Among 14 crystals of space group Pmm2, which one has a maximum zone-centre phonon frequency without LO shift of 375.82 cm⁻¹, to within 20.00 cm⁻¹? Each candidate is calculated in turn with PET-MAD-S 1.6, using UPET.

From previous calculations we already know the mean nearest-neighbour distance of each candidate. These values are collected in the following table.

| candidate | mean nearest-neighbour distance (Å) |
|---|---|
| Mg5Cd3 | 3.03 |
| Cd4SeS3 | 2.56 |
| Ga2In2Sb3As | 2.63 |
| Zn2Cd2TeSe3 | 2.54 |
| ZrWC2 | 2.23 |
| Si3SnC4 | 1.92 |
| CdGeCS | 2.12 |
| Cu3Ag3Sn2 | 2.75 |
| InAg6Bi | 2.94 |
| Ta2SiC | 2.35 |
| Ba2Li2AsP | 2.84 |
| Pb4Te2SeS | 3.08 |
| BaCaAg2Si2 | 2.78 |
| AlInAsP | 2.49 |

Previous work on crystals of space group Pmm2 shows that a larger mean nearest-neighbour distance mostly comes with a lower maximum zone-centre phonon frequency without LO shift, which gives us a sensible order in which to try the candidates.

1. We start with ZrWC2. Its maximum zone-centre phonon frequency without LO shift is calculated to be 641.21 cm⁻¹.
2. To bring the value down, we pick a crystal with a larger mean nearest-neighbour distance: Cd4SeS3, at 2.56 Å. This gives 289.71 cm⁻¹.
3. A straight line through the last two results puts the target at a mean nearest-neighbour distance of about 2.48 Å. Of the remaining candidates, AlInAsP comes nearest (2.49 Å), and it gives 392.95 cm⁻¹.

The result for AlInAsP, 392.95 cm⁻¹, is close enough to 375.82 cm⁻¹, and the search ends after three runs.